### A target bulk modulus among crystals that contain titanium

We look for a bulk modulus of 270.11 GPa, within 5.00 GPa, among 9 crystals that contain titanium. One crystal is calculated at a time. The method is PET-OMat-S, and the program is UPET. Each candidate has a known volume per atom from previous calculations. The table shows these values.

```
candidate            volume per atom (Å³)
Ti2TaAlRu4 (P4/mmm)                  14.7
Ti3Ta3Al2C4 (P-3m1)                  13.2
Ti5Te2Se2 (C2/m)                     20.0
TiTa2NbN4 (Pmm2)                     10.7
TiNb4N5 (C2/m)                       10.8
TiAl2Co4W (P4/mmm)                   12.7
ZrHf4Ti2IrSi8 (Pm)                   16.2
HfTi3CrN5 (I4mm)                     10.0
Hf2Ti2CrC5 (R-3m)                    10.8
```

Earlier results for crystals that contain titanium show a trend. Those with a larger volume per atom mostly have a lower bulk modulus. This trend guides the choice of candidates.

The search starts with TiTa2NbN4. The result is 310.28 GPa.

The value exceeds the target. The search moves to a larger volume per atom. TiAl2Co4W has 12.7 Å³ and gives 186.34 GPa.

This is too low. So a crystal with a smaller volume per atom is next: TiNb4N5, with 10.8 Å³. It gives 272.66 GPa.

This matches the target of 270.11 GPa within the tolerance. The search ends with this crystal.